We want to find the strain along [010] under uniaxial stress at which TaNb7N8 (Pmm2) has a volume per atom of 10.72 Å³, to within 0.01 Å³, using PBEsol in VASP 6.6.1. The settings open to us are 0, +1.5, +3 and +4.5 %, and no runs are possible in between.

The search begins at 0 %, where the value is 10.43 Å³. Our current value is too low. Physics points the way here: stretching a crystal usually gives it more volume. Following that, we moved to +1.5 % and obtained 10.52 Å³. From a straight line through the previous two points, the target should lie at roughly +4.8 %. Running at the nearest setting, +4.5 %, gives 10.71 Å³. This lies within the tolerance of the target, so the search ends here, after three runs.